### Transverse strain of LiAgCl2 (R-3m) as a function of strain along [0001] under uniaxial stress

Question: at which strain along [0001] under uniaxial stress does the transverse strain of LiAgCl2 (R-3m) reach 0.241 %, within 0.040 %? We answer this with PBEsol calculations in VASP 6.6.1. Only the settings -1, -0.5, +0.5 and +1 % are available for runs.

Run 1 is at -1 % and gives 0.442 %.

The search stands at a value that is too high. It is known that a crystal that is stretched in one direction usually shrinks across it. Following that, the next setting is -0.5 %. It gives 0.225 %. This value is close enough to the target of 0.241 %. The search took two runs.